The task is to find the biaxial strain in the (0001) plane at which HfNb2CN2 (P3m1) has a density of 10.078 g/cm³, allowing a deviation of 0.030 g/cm³. To do so, we perform calculations with LDA in VASP 6.6.1. It should be kept in mind that runs are possible at -1.5, 0, +1.5 and +3 % and at no other settings.

Our starting point is 0 %, which gives 10.342 g/cm³. The current value is too high. From physics we expect the following: stretching a crystal usually lowers its density. Following this, we continue with +1.5 % and obtain 10.173 g/cm³.

If we draw a straight line through the last two runs, it meets the target at roughly +2.3 %. We therefore take the nearest available setting, +3 %, and obtain 10.017 g/cm³. At this stage we have tried the neighbouring settings +1.5 % and +3 %. The target of 10.078 g/cm³ lies between their results, but neither falls within the tolerance, so the search stops here. The nearest result belongs to +3 % and equals 10.017 g/cm³. A linear estimate places the target at roughly +2.4 %.